**Strain along [001] under uniaxial stress needed to reach a target volume per atom in SrTiO3 (I4/mcm)**

At which strain along [001] under uniaxial stress does the volume per atom of SrTiO3 (I4/mcm) reach 12.166 Å³, within 0.008 Å³? This is answered here by calculations with PBEsol+U in VASP. The runs were limited to -1, 0, +1 and +2 %, and any answer has to be chosen from among these settings.

At 0 %, the starting point, the result is 12.115 Å³. The value so far is too low. Since stretching a crystal usually gives it more volume, the next setting to try is +2 %, which gives 12.220 Å³.

From the last two runs, a linear estimate places the target at roughly +1.0 %. The next run is at +1 %, the closest available setting, and yields 12.168 Å³. This is within the tolerance, so the search ends here.